Selection from crystals that contain sulfur for a given shear modulus

Search among 13 crystals that contain sulfur for a shear modulus of 17.48 GPa within 0.90 GPa, calculating one candidate at a time with PET-MAD-S 1.6 in UPET. Each candidate already has a calculated volume per atom, listed below.

| candidate | structure | volume per atom (Å³) |
|---|---|---|
| SrMgS2 | R-3m | 22.3 |
| CdSnTeS | P4/mmm | 26.6 |
| Mg6Se5S | P3m1 | 25.7 |
| Cd3TeSeS | Cm | 29.6 |
| Na2CdAu4S4 | Ibam | 22.6 |
| Mg5Cd3S8 | P-42m | 23.6 |
| PtPb3S8 | R-3m | 25.2 |
| Ga2CS | R3m | 16.0 |
| MgCd2TeS2 | Cc | 27.4 |
| Zn2Cd2SeS3 | P3m1 | 23.2 |
| AlGaS3 | Cc | 21.9 |
| Mg7Te5SeS | Cm | 30.7 |
| Mg5TeSe2S2 | I4mm | 20.8 |

Earlier results for crystals that contain sulfur show that those with a larger volume per atom mostly have a lower shear modulus. This guides the choice. Run 1 is SrMgS2, with shear modulus at 37.73 GPa. The result is too high, so MgCd2TeS2 follows, its volume per atom larger at 27.4 Å³. Result 16.59 GPa. This crystal meets the target of 17.48 GPa within tolerance. Search ends.